At which biaxial strain in the (110) plane does MnTe2 (Pa-3) reach a density of 7.07 g/cm³, within 0.03 g/cm³? This is answered with MACE-MPA-0 calculations in MACE. Only the settings -1.5, 0, +1.5 and +3 % are available for calculation.

Run 1 is at 0 % and gives 6.86 g/cm³. The search has so far given a value that is too low. We used the fact that stretching a crystal usually lowers its density to choose the next setting. That setting is -1.5 %. The result is 7.06 g/cm³. This is within the tolerance. The search is complete.